The task is to find which of 10 crystals of two elements has a band gap of 7.22 eV, within 0.30 eV. We calculate the band gap for one candidate at a time with mBJ in VASP. Structure relaxation was done beforehand, using PBE. Each candidate comes with a known mean atomic mass, listed below.

| candidate | mean atomic mass (u) |
|---|---|
| ZnO (wurtzite) | 40.7 |
| GeO2 (C222_1) | 34.9 |
| CO2 (P6_222) | 14.7 |
| CO2 (C2/c) | 14.7 |
| ZnS (wurtzite) | 48.7 |
| HgS (wurtzite) | 116.3 |
| GeTe (R3m) | 100.1 |
| Lu2O3 (P-3m1) | 79.6 |
| SrSe (rock salt) | 83.3 |
| Bi2O3 (R-3c) | 93.2 |

The choice is guided by what earlier results show for crystals of two elements: where the mean atomic mass is higher, the band gap is mostly smaller.

Our first candidate, ZnO, gives a band gap of 2.58 eV. The value is below the target, so we go to a lower mean atomic mass. CO2 (P6_222), with 14.7 u, gives 7.41 eV. This is the one we were looking for, found after two runs.